This search looks for the biaxial strain in the (0001) plane that gives TaWMoS6 (P3m1) a density of 6.311 g/cm³ ± 0.010 g/cm³. The runs are made with rVV10 in Quantum ESPRESSO. The available settings are limited to -1.5, -0.75, 0, +0.75 and +1.5 %.

The first run is at 0 % and gives 6.385 g/cm³.

So far the value is too high. It is known that stretching a crystal usually lowers its density. This points to +0.75 % as the next setting. The result is 6.313 g/cm³.

This is within the tolerance. The search ends.